Task: find the pressure at which the entropy at 298 K of TiPtGe (half-Heusler) reached 28.2 J/(K·mol of atoms), within 0.1 J/(K·mol of atoms). Calculations were run with PBEsol in VASP 6.6.1. We could run the calculations at 0, 3, 6 and 12 GPa, and at no other settings.

Run 1 was made at 0 GPa and gave 30.4 J/(K·mol of atoms). The first run had used a setting at one end of the range, and its result was too high. Only settings on one side were left, so 3 GPa came next. It gave 29.7 J/(K·mol of atoms). A linear estimate placed the target at about 9.4 GPa. The run was made at 12 GPa instead, as the nearest possible setting, and gave 28.2 J/(K·mol of atoms). This result was close enough to the target of 28.2 J/(K·mol of atoms), within the tolerance, and the search was finished.

All runs described above are listed below in the order they were made.

```
pressure (GPa)  entropy at 298 K (J/(K·mol of atoms))
0                                                30.4
3                                                29.7
12                                               28.2
```